## Screening crystals of space group Imma by formation energy

Which of these 16 crystals of space group Imma reaches a formation energy of -1.39 eV/atom, to within 0.10 eV/atom? To find out, we run PBEsol calculations in SIESTA, one crystal after another. Each candidate's mean nearest-neighbour distance is known from previous calculations and is listed below.

\begin{tabular}{lr}
\hline
candidate & mean nearest-neighbour distance (Å) \\
\hline
InGaZnO4 & 2.03 \\
NbBiTe4 & 2.86 \\
LaAlO3 & 2.02 \\
NbSbTe4 & 2.84 \\
LaAu2 & 2.90 \\
TiVC2 & 2.09 \\
VRu & 2.52 \\
AlCoCu & 2.44 \\
LiCuPt & 2.59 \\
MgCuAg & 2.67 \\
YZnSn & 2.92 \\
LuAlO3 & 1.95 \\
LaZn2 & 2.75 \\
LiNiO2 & 1.94 \\
PdWS4 & 2.39 \\
PdMoS4 & 2.40 \\
\hline
\end{tabular}

Among crystals of space group Imma, a larger mean nearest-neighbour distance has mostly gone with a higher formation energy in earlier results, and the search uses this to choose candidates.

For LaZn2, the first candidate, we get -0.30 eV/atom.

That is too high, so we move to a crystal with a smaller mean nearest-neighbour distance: PdMoS4, at 2.40 Å. It gives -0.41 eV/atom.

The result is above the target. Next is TiVC2, whose mean nearest-neighbour distance is smaller at 2.09 Å, and it comes out at -0.77 eV/atom.

Too high, so we pick a candidate with a smaller mean nearest-neighbour distance. LiNiO2 has 1.94 Å and gives -1.43 eV/atom.

This crystal meets the target within the tolerance. The search took four runs in total.